Search among crystals that contain potassium for a target maximum zone-centre phonon frequency without LO shift

We searched 15 crystals that contain potassium for one with a maximum zone-centre phonon frequency without LO shift of 835 cm⁻¹ (within 30 cm⁻¹). Candidates were calculated one after another with MACE-MPA-0+D3(BJ) in MACE 0.3.16. The mean nearest-neighbour distance of each candidate was already known from earlier calculations and is listed below.

```json
[
  {"candidate": "K2LaAlTe4 (C2/m)", "mean nearest-neighbour distance (Å)": 3.0614},
  {"candidate": "KScTi2O6 (P4/mmm)", "mean nearest-neighbour distance (Å)": 2.0604},
  {"candidate": "KYHf2O6 (I-42m)", "mean nearest-neighbour distance (Å)": 2.1719},
  {"candidate": "K3TaSb2O9 (P-3m1)", "mean nearest-neighbour distance (Å)": 2.1634},
  {"candidate": "KLiS2 (P6_3/mmc)", "mean nearest-neighbour distance (Å)": 2.5641},
  {"candidate": "KScZr2O6 (Amm2)", "mean nearest-neighbour distance (Å)": 2.1056},
  {"candidate": "K2BrCl (R-3m)", "mean nearest-neighbour distance (Å)": 3.1875},
  {"candidate": "KYTi2O6 (I-42m)", "mean nearest-neighbour distance (Å)": 2.0636},
  {"candidate": "K2LaScTe4 (C2/m)", "mean nearest-neighbour distance (Å)": 3.1186},
  {"candidate": "KScTi2O6 (I-42m)", "mean nearest-neighbour distance (Å)": 2.0404},
  {"candidate": "KYZr2O6 (Amm2)", "mean nearest-neighbour distance (Å)": 2.1537},
  {"candidate": "K8SeO3 (Pm-3m)", "mean nearest-neighbour distance (Å)": 2.8839},
  {"candidate": "KLaRu2O6 (Amm2)", "mean nearest-neighbour distance (Å)": 2.1146},
  {"candidate": "KGaSnO4 (P6_3)", "mean nearest-neighbour distance (Å)": 2.0131},
  {"candidate": "KNbS3 (R3m)", "mean nearest-neighbour distance (Å)": 2.5145}
]
```

For crystals that contain potassium, earlier results indicated that the maximum zone-centre phonon frequency without LO shift is mostly lower where the mean nearest-neighbour distance is larger. The choice was guided by this. A first calculation for K2LaScTe4 gave 191 cm⁻¹. Too low. The next candidate, KLaRu2O6, had a smaller mean nearest-neighbour distance of 2.1146 Å and came out at 606 cm⁻¹. This was too low, so a crystal with a smaller mean nearest-neighbour distance came next: KGaSnO4, whose mean nearest-neighbour distance is 2.0131 Å. It gave 848 cm⁻¹. That matched the target of 835 cm⁻¹, and no further crystals were checked.